Target: a work function of 4.5 eV, within 0.1 eV. Candidates: 13 films that contain ruthenium. Each is calculated in turn with PBE in CP2K.

The mean nearest-neighbour distance of each candidate is known from earlier calculations. The values are listed below.

```
candidate       crystal structure                     film  mean nearest-neighbour distance (Å)
BaRu2As2(101)              I4/mmm                   11.9 Å                                 2.63
NiRuGe2(100)                 P2_1                    4.8 Å                                 2.43
LaRu2P2(100)               I4/mmm                    8.1 Å                                 2.48
LaPdRuSn2(100)              I-4m2                    8.9 Å                                 2.70
TiTaRu2(110)               P4/mmm                    6.6 Å                                 2.65
RuO2(100)                  rutile                   11.2 Å                                 1.94
NiPtRu2(110)                 P4mm                    5.7 Å                                 2.57
RuWO4(100)                      –   10 Å, O at the surface                                 1.92
Ru2W4Mo3(001)                   –  14 Å, Ru at the surface                                 2.65
NiCuRu2(100)                    –   8 Å, Cu at the surface                                 2.52
Hf2NiRu(110)              Heusler                    9.1 Å                                 2.68
IrRu(11-20)               WC type                    5.5 Å                                 2.58
RuAs2(100)                   Pnnm                    5.5 Å                                 2.39
```

Among films that contain ruthenium, a larger mean nearest-neighbour distance mostly goes with a smaller work function. Earlier results show this. The search uses it as a guide.

First, BaRu2As2(101) is tried. Its work function is 4.1 eV. The result falls short. The search moves to a smaller mean nearest-neighbour distance. The candidate is LaRu2P2(100), at 2.48 Å. The result is 4.2 eV. A linear estimate from the last two results gives a mean nearest-neighbour distance of about 2.03 Å. The closest remaining candidate is RuO2(100), with 1.94 Å. Its result is 5.8 eV. The target should lie near a mean nearest-neighbour distance of 2.38 Å, by a straight line through the last two results. RuAs2(100) has 2.39 Å, the nearest value left. The calculation gives 4.6 eV. The tolerance is met. This crystal is the result of the search.